For FeBr2 (sheet), the aim is to find the share of Fe replaced by Cu at which the maximum atomic spin moment becomes 3.507 μB, within 0.004 μB. This was done with PBEsol, using SIESTA. I should say that runs are possible at 0, 8.33, 14.29 and 25 % and at nothing in between.

Starting at 0 %, the result was 3.471 μB.
The first run was at one end of the available settings, and its result came out too low. That leaves only the settings on one side, so the next run used 14.29 %, which gives 3.521 μB.
A linear estimate from the last two runs gives about 10.3 %. The next run was therefore at 8.33 %, the nearest available setting, with a result of 3.509 μB.
That meets the target within the tolerance, so there was no need to go further. In all, the search used three runs.